Tuning the Debye temperature of CdTe (zinc blende) by share of Cd replaced by Zn

The aim of this series is to determine at which share of Cd replaced by Zn the Debye temperature of CdTe (zinc blende) reaches 210.12 K, within 2.00 K. Calculations with bond-order in LAMMPS 22 Jul 2025 are used to answer this. It should be noted that results can be obtained only at 0, 25, 50, 75 and 100 %.

The initial run was made at 50 % and produced 198.04 K.
To determine the direction of change, given that the value is too low, a second run was made at 25 %. It produced 183.54 K.
A straight line through the last two runs reaches the target at about 71 %. The nearest available setting is 75 %, which gave 200.11 K.
The last step went in the right direction but not far enough, so the next run was made further on, at 100 %. It gave 210.24 K.
The tolerance is met, and the search is accordingly closed.
Between the runs, an interpolation places the exact value of 210.12 K at about 99.7 %.